The aim is to find the strain along [010] under uniaxial stress at which the density of Hg2Pb2Te3Se (Cm) reaches 7.374 g/cm³, within 0.005 g/cm³. Calculations with PBE in VASP 6.6.1 are used to answer this. Calculations are available only at the settings -1.2, 0, +1.2 and +2.4 %.

The initial run is made at +2.4 % and gives 7.279 g/cm³.

The value so far is too low. Since stretching a crystal usually lowers its density, the next run used 0 %, which gave 7.338 g/cm³.

A linear estimate from the last two results places the target near -1.5 %. The closest setting that can be used is -1.2 %, and it yields 7.374 g/cm³.

This meets the target of 7.374 g/cm³ within the tolerance, and the search concludes after three runs.